**Selecting from crystals of three elements a crystal of given refractive index**

The question is which of 15 crystals of three elements has a refractive index of 1.816, to within 0.060. The refractive index is calculated for one candidate at a time with Quantum ESPRESSO at the PBEsol level.

From earlier work, the minimum direct gap is available for each of the candidates, and is collected in the following table.

| candidate | minimum direct gap (eV) |
|---|---|
| Al3GaO6 (R-3) | 4.8 |
| MgZnS2 (R-3m) | 2.3 |
| Li2SiO3 (Cmc2_1) | 5.6 |
| BAsO4 (I-4) | 4.9 |
| K2PdCl4 (P4/mmm) | 1.5 |
| Zr2CN4 (P-3m1) | 2.2 |
| LiSi2N3 (Cmc2_1) | 5.5 |
| NaLi2Sb (Heusler) | 1.7 |
| NaLiTe (P4/nmm) | 2.3 |
| ScCuS2 (P3m1) | 1.5 |
| RbZnF3 (cubic perovskite) | 5.2 |
| ZrGe3O8 (Cmmm) | 1.9 |
| LiAlTe2 (I-42d) | 2.2 |
| SiSnC2 (P-4m2) | 2.0 |
| CsNbF6 (R-3) | 5.7 |

In earlier results for crystals of three elements, the minimum direct gaps and refractive indices have mostly moved in opposite directions, a larger minimum direct gap usually meaning a lower refractive index. The selection follows this pattern.

The calculation for NaLi2Sb, the first candidate, yields 3.012. This is too high, so a crystal with a larger minimum direct gap is taken next: RbZnF3, whose minimum direct gap is 5.2 eV. It gives 1.597. Joining the last two results by a straight line suggests a minimum direct gap near 4.7 eV. Among those left, Al3GaO6 (4.8 eV) is the nearest and gives 1.838. This crystal therefore meets the requirement, and the search is complete.